To identify which of 13 crystals of three elements has a volume per atom of 13.150 Å³ within 0.500 Å³, we calculate the candidates one at a time with optB86b-vdW in VASP. The table below lists the mean atomic mass of each candidate, which is known beforehand.

| candidate | structure | mean atomic mass (u) |
|---|---|---|
| HfW2Si6 | C222 | 79.4 |
| Ni4SiGe | R-3m | 55.9 |
| Ge7Pb3C2 | Cm | 96.2 |
| MoTeSe | R3m | 100.8 |
| MgZnO2 | P3m1 | 30.4 |
| SrTiO3 | cubic perovskite | 36.7 |
| InAgO2 | R-3m | 63.7 |
| SrGa2Ag3 | P6/mmm | 91.8 |
| Ti2GaC | R-3m | 44.4 |
| VGe2Pb | P4/mmm | 100.9 |
| VWC2 | Pmm2 | 64.7 |
| YVO4 | I4_1/a | 34.0 |
| NiPdGe2 | Pmn2_1 | 77.6 |

Earlier results for crystals of three elements show that those with a higher mean atomic mass mostly have a larger volume per atom, and this trend guides the choice among the candidates.

1. A first calculation for SrGa2Ag3 gives 20.779 Å³.
2. Since the result is too high, the next candidate has a lower mean atomic mass. For Ti2GaC (44.4 u), we obtain 13.527 Å³.

This crystal therefore matches the target of 13.150 Å³, and the search stops after two runs.